At which biaxial strain in the (110) plane does the volume per atom of GeO2 (rutile) reach 9.30 Å³, within 0.02 Å³? Calculations with PET-OMAD-S in UPET answer this. At settings other than -2.25, -1.5, -0.75 and 0 %, no runs can be done.

With -1.5 % as the starting point, the value is 9.18 Å³. The value so far is too low. Since stretching a crystal usually gives it more volume, the next run moves to -0.75 %, which gives 9.30 Å³. The target of 9.30 Å³ is met within the tolerance, and the search is complete after two runs.